The task is to identify which of 11 films that contain indium reaches a surface energy of 1.53 J/m² within 0.05 J/m². Calculations with MACE-MPA-0 in MACE 0.3.16 treat one candidate at a time. For each candidate, the mean nearest-neighbour distance is known from earlier calculations and is given below.

| candidate | crystal structure | film | mean nearest-neighbour distance (Å) |
|---|---|---|---|
| InAs(10-10) | wurtzite | 14.9 Å | 2.65 |
| Sc5InN6(010) | Cmmm | 20.5 Å | 2.21 |
| Ga2InB2Sb5(11-20) | R3m | 4.1 Å | 2.40 |
| ScInN2(010) | Cm | 3.5 Å | 2.12 |
| GaInSbP(11-20) | P3m1 | 4.2 Å | 2.46 |
| LiIn4Cu(100) | I422 | 10.1 Å | 2.76 |
| AlGaInAs3(010) | Imm2 | 8.3 Å | 2.50 |
| InAlN2(110) | P4/mmm | 4.4 Å | 2.07 |
| InAu3Sb2(110) | I4/mmm | 11.2 Å | 2.81 |
| AlGa3In2N6(10-10) | P31m | 4.9 Å | 1.92 |
| Al3InN4(010) | Cm | 8.0 Å | 1.89 |

For films that contain indium, earlier results indicate that the mean nearest-neighbour distance and the surface energy mostly move in opposite directions: a larger mean nearest-neighbour distance tends to accompany a smaller value of surface energy. The choice of candidates follows this. First, InAs(10-10) is calculated, giving a surface energy of 0.44 J/m². To raise the value, the next candidate is AlGa3In2N6(10-10), with a smaller mean nearest-neighbour distance of 1.92 Å. Its result is 1.50 J/m². This crystal fulfils the condition, which concludes the search.